**Search for a target density in a set of crystals that contain titanium**

The aim is to find, among 13 crystals that contain titanium, a crystal whose density is 5.05 g/cm³ to within 0.20 g/cm³. Candidates are calculated one after another using r2SCAN in the unnamed plane-wave code. Each candidate is listed below together with its known mean atomic mass.

```
candidate            mean atomic mass (u)
Ti4O (Pm-3m)                        41.49
Ti3Mo3C2N4 (P-3m1)                  42.63
TiO2 (Fd-3m)                        26.62
Hf2Ti2NbC3N2 (Imm2)                 60.97
TiOs (CsCl type)                   119.05
Ti2W (Cmcm)                         93.19
Ba2SrTi3O9 (P-3m1)                  43.32
ZrTi3N4 (Cmmm)                      36.36
Ti2In5 (P4/mbm)                     95.69
Ti2CN (R-3m)                        30.44
TiAlWC (P-3m1)                      67.67
Ba2SrTi3O9 (Pm)                     43.32
HfTiSi2S8 (I-4m2)                   44.92
```

Previous calculations on crystals that contain titanium show that a higher density is mostly found together with a higher mean atomic mass. The next candidate is chosen with this in mind. The first candidate is Ba2SrTi3O9 (P-3m1), with a density of 5.77 g/cm³. The result is too high, so a crystal with a lower mean atomic mass is taken next: ZrTi3N4, with a mean atomic mass of 36.36 u. It gives 5.94 g/cm³. The result for ZrTi3N4 moved away from the target, contrary to the rule of thumb, so mean atomic mass is not all that matters. The search continues. Since the value exceeds the target, the next candidate has a lower mean atomic mass. This is TiO2 (26.62 u), which yields 1.83 g/cm³. A straight line through the last two results puts the target at a mean atomic mass of about 34.25 u. Of the remaining candidates, Ti2CN comes closest (30.44 u), and it gives 5.16 g/cm³. Since the value is sufficiently close to the target of 5.05 g/cm³, this is the crystal that was being looked for. The search required four runs.